Suppose we need the volume per atom of MgZn2O3 (P3m1) to be 12.01 Å³, within 0.03 Å³. Calculations with PBEsol in VASP tell us which biaxial strain in the (10-10) plane achieves this. Calculations are available only at the following settings: -3, -1.5, 0, +1.5 and +3 %.

At -3 %, the first run gives 11.54 Å³.
With the result too low, we can rely on a simple physical fact: stretching a crystal usually gives it more volume. The setting that this suggests next is -1.5 %, and it gives 11.70 Å³.
A linear estimate from the last two points puts the target near +1.4 %, so we run at +1.5 %, the closest setting, and obtain 12.02 Å³.
This is close enough to 12.01 Å³ to end the search, which took three runs in total.

For reference, all of the runs discussed so far are collected in the following table in the order in which they were made.

| strain (%) | volume per atom (Å³) |
|---|---|
| -3 | 11.54 |
| -1.5 | 11.70 |
| 1.5 | 12.02 |